## Biaxial strain in the (111) plane as a handle on the mean nearest-neighbour distance of CuI (zinc blende)

The question is at which biaxial strain in the (111) plane the mean nearest-neighbour distance of CuI (zinc blende) reaches 2.6859 Å, within 0.0020 Å. I answered it with PBE calculations in SIESTA 5.4.2. The calculations can only be done at -2, -1, 0, +1 and +2 %. Any answer has to come from that set.

First run: 0 %, giving 2.6789 Å. As the value is too low and stretching a crystal usually moves its atoms apart, the search shifts to +2 %. That run gave 2.6923 Å. Drawing a straight line through the last two results puts the target at roughly +1.0 %. The closest available setting, +1 %, gives 2.6861 Å. That's within the tolerance, so the search is done.

For reference, this table lists every run from above in the order they were done.

| strain (%) | mean nearest-neighbour distance (Å) |
|---|---|
| 0 | 2.6789 |
| 2 | 2.6923 |
| 1 | 2.6861 |